# Share of Ni replaced by Au required for a target lattice parameter a in NiO (rock salt)

Target: a lattice parameter a of 4.191 Å for NiO (rock salt), within 0.004 Å. Variable: share of Ni replaced by Au. Method: r2SCAN in the unnamed code. Runs are available only at 0, 3.7, 6.25 and 12.5 %.

Run 1 at 6.25 % yields 4.227 Å.

This is above the target. To find which way to go, a second run follows at 12.5 %. It gives 4.260 Å.

The value moved away from the target, so the next run is on the other side, at 0 %. It gives 4.189 Å.

The target is 4.191 Å, and this result is within tolerance. The search ends after three runs.

Interpolating between the runs gives about 0.33 % for exactly 4.191 Å.